## Screening crystals that contain palladium for a given density

The question is which of 13 crystals that contain palladium has a density of 10.7 g/cm³, within 0.5 g/cm³. The density was calculated for one candidate at a time, with PET-OMat-S in UPET.

The mean atomic mass is already known for all candidates:

```
candidate              mean atomic mass (u)
Co2Pd4SiGe2 (Pm)                         80
HfZnPd6 (P4/mmm)                        110
AgPd2Ru (Heusler)                       105
LiY3Mg2Pd2 (R-3m)                        67
TiPdSi (half-Heusler)                    61
LaPdSb2 (P4/nmm)                        122
Ni3PdSi2 (P-3m1)                         56
PdSe2 (Pnnm)                             88
LiMgPdSn (P4/nmm)                        64
PdIr4Si (P-6m2)                         151
MnFeCoNi6Pd3 (Pm)                        70
PdPt7Se8 (Pm)                           131
PdPt2 (P-3m1)                           166
```

For crystals that contain palladium, previous results indicate that the mean atomic mass and the density tend to rise together: where the mean atomic mass is higher, the density is mostly higher as well. This informs the order of candidates.

1. For the first candidate, PdIr4Si, the density comes out as 17.3 g/cm³.
2. The value is too high. Moving to a lower mean atomic mass, the next candidate was PdSe2, with 88 u, and it gave 6.9 g/cm³.
3. A linear estimate from the last two results points to a mean atomic mass near 111 u. The closest remaining candidate is HfZnPd6, at 110 u, which gives 11.7 g/cm³.
4. Draw a straight line through the last two points. It reaches the target at a mean atomic mass of roughly 105 u. AgPd2Ru, at 105 u, is the closest match left. It gives 11.0 g/cm³.

With this result, the crystal sought has been found, after four runs.